Using PBE in VASP, we calculate the maximum atomic spin moment of Zr2VRu3Si3 (Amm2) at several settings of the biaxial strain in the (001) plane, looking for the one that gives 0.84 μB within 0.03 μB. Runs are available at -2.4, -1.2, 0, +1.2 and +2.4 % and at no other settings.

Starting at 0 %, the calculation returns 0.90 μB.
The value is above the target, but a single run does not show the direction. A second run at +2.4 % gives 1.02 μB.
Drawing a straight line through the last two results, we expect the target near -1.2 %. We run at -1.2 %, the closest setting we can use, and get 0.82 μB.
This is within the tolerance of the target, so the search ends here after three runs.

To close this part, the following table gathers all the runs in the order they were carried out.

```
strain (%)  max. spin moment of an atom (μB)
0                                       0.90
2.4                                     1.02
-1.2                                    0.82
```